We want to find the biaxial strain in the (0001) plane at which LuAlO3 (R3c) has a minimum direct gap of 5.847 eV, allowing 0.030 eV either way. Each run is a calculation with rSCAN in GPAW. Before these calculations, the crystal structures had been relaxed with a different method, PBEsol. Runs are available at -0.8, 0, +0.8 and +1.6 % and at no other settings.

A first calculation at 0 % yields 6.034 eV.

That is too high. With one run we cannot yet tell which way to go, so we try −0.8 % next and get 6.203 eV.

The straight line through our last two points crosses the target near +0.89 %. Running at +0.8 %, the closest setting, gives 5.860 eV.

This lies within the tolerance, so we are done.